We want a crystal with a band gap of 2.3 eV, give or take 0.1 eV, from a set of 10 crystals with the cubic perovskite structure. Each candidate gets its own G0W0@PBE calculation in VASP. All structures had been relaxed with PBE before these calculations.

The candidates and their known mean atomic mass are as follows.

```json
[
  {"candidate": "KMgF3", "mean atomic mass (u)": 24},
  {"candidate": "TaAgO3", "mean atomic mass (u)": 67},
  {"candidate": "NaTaO3", "mean atomic mass (u)": 50},
  {"candidate": "KTaO3", "mean atomic mass (u)": 54},
  {"candidate": "SrHfO3", "mean atomic mass (u)": 63},
  {"candidate": "LaAlO3", "mean atomic mass (u)": 43},
  {"candidate": "CsPbI3", "mean atomic mass (u)": 144},
  {"candidate": "LiTaO3", "mean atomic mass (u)": 47},
  {"candidate": "RbTaO3", "mean atomic mass (u)": 63},
  {"candidate": "KCdCl3", "mean atomic mass (u)": 52}
]
```

Earlier results for crystals with the cubic perovskite structure show that those with a higher mean atomic mass mostly have a smaller band gap. We use this to choose the next candidate.

The first candidate is KTaO3. Its band gap comes out at 3.2 eV. Since the result is too high, we turn to TaAgO3, which has a higher mean atomic mass (67 u). It gives 2.6 eV. That is too high, so next is a crystal with a higher mean atomic mass. This is CsPbI3, at 144 u, and it gives 2.3 eV. Found it after three runs. The search ends.